## The strain along [0001] under uniaxial stress that gives Bi2TeSe2 (R-3m) a chosen onset of strong absorption

For Bi2TeSe2 (R-3m), the onset of strong absorption depends on strain along [0001] under uniaxial stress. The aim is a value of 1.502 eV, within 0.005 eV. The calculations are done with r2SCAN+D3(BJ) in VASP. The settings at which a calculation may be performed are restricted to 0, +1.2, +2.4 and +3.6 %.

Start at 0 %. The result is 1.470 eV. An end setting was tried first, and the value was too low. The remaining settings all lie on one side of it. Next comes +2.4 %, which gives 1.534 eV. A linear estimate puts the target near +1.2 %. The nearest setting available is +1.2 %. There the result is 1.504 eV. This result is within the tolerance. In total the search used three runs.